**Mean nearest-neighbour distance of In2Pt (antifluorite) as a function of pressure**

At what pressure does the mean nearest-neighbour distance of In2Pt (antifluorite) come to 2.745 Å, within 0.002 Å? To answer this, we carried out PBEsol calculations with VASP 6.6.1. Only the settings 0, 1, 2, 3 and 4 GPa are accessible in these calculations.

A first run at 0 GPa gives 2.760 Å. At this point the value is too high. It is known that pressure usually brings the atoms closer together. Following this, we chose 2 GPa, which gives 2.744 Å. This is within the tolerance, so the search is complete.